Calculations with PBEsol in the unnamed plane-wave code are performed on one candidate at a time to find which of 8 crystals of four elements has a mean nearest-neighbour distance of 2.166 Å, within 0.030 Å.

For all candidates the mean atomic mass is available beforehand, as given below.

```
candidate,structure,mean atomic mass (u)
CdHgTeS,P4/mmm,118.16
TiTaVAl5,P4/mmm,51.83
Ca2VMnO6,P4/mmm,28.20
HfRuPb2O6,P4/mmm,79.00
GaInTeSe,Ima2,97.78
CsKNb2O6,P4/mmm,45.38
Ga5InAs2N8,P-42m,45.33
Ca2VSnO6,P4/mmm,34.58
```

In earlier results for crystals of four elements, crystals with a higher mean atomic mass were mostly found to have a larger mean nearest-neighbour distance, and this was taken into account in choosing the next candidate.

The first candidate is Ca2VSnO6, for which a mean nearest-neighbour distance of 2.063 Å is obtained.

To raise the result, a crystal with a higher mean atomic mass is selected: Ga5InAs2N8 (45.33 u). Its calculation yields 1.996 Å.

Contrary to expectation, the calculation of Ga5InAs2N8 moves the result away from the target. The mean atomic mass is thus not all that counts, and the search is continued. To raise the result, a crystal with a higher mean atomic mass is selected: TiTaVAl5 (51.83 u). Its calculation yields 2.726 Å.

Linear estimation based on the previous two results points to a mean atomic mass of about 46.84 u. Accordingly, CsKNb2O6, with 45.38 u, is calculated next, giving 2.186 Å.

This crystal meets the target within the tolerance and is thus the one being looked for.